**Finding the number of layers at which AuBr (P4_2/ncm) reaches a target electron affinity**

The task is to tune the number of layers for AuBr (P4_2/ncm) until its electron affinity is 3.28 eV, give or take 0.02 eV. Each run is a PBE+D3 calculation in GPAW 26.7.0. Geometry: relaxed with r2SCAN+D3(BJ) before the calculations shown here. Only 1, 2, 3 and 4 layers can be used as settings.

First run: 4 layers. Result: 3.33 eV. The first run used the setting at one end of the range, and its value came out too high. Only settings on one side remain, so 2 layers is next. It gives 3.16 eV. The results at 2 layers and 4 layers bracket the target. We try 3 layers, which lies between them. The value is 3.28 eV. The result lies within the tolerance, so the search is over.